## Biaxial strain in the (001) plane as a means of setting the volume per atom of Cs2Sn2I3Br3 (Pmmm)

This section determines the biaxial strain in the (001) plane at which Cs2Sn2I3Br3 (Pmmm) attains a volume per atom of 45.17 Å³, within 0.10 Å³, using PBE calculations carried out in VASP. Calculations are available at -1.5, -0.75, 0, +0.75 and +1.5 % and at no other settings.

We begin at +1.5 %, where the calculation yields 46.94 Å³.
It is known that stretching a crystal usually gives it more volume. Given a value that is too high, the search turns to 0 %, where the result is 45.76 Å³.
Fitting a straight line to the last two runs gives an estimate of about -0.75 % for the target. With -0.75 % as the nearest available setting, the result is 45.18 Å³.
Here the result agrees with the target of 45.17 Å³ to within the tolerance, and the search closes after three runs.

Gathered here, in the order of their execution, are all the runs described in this section.

```
strain (%)  volume per atom (Å³)
1.5                        46.94
0                          45.76
-0.75                      45.18
```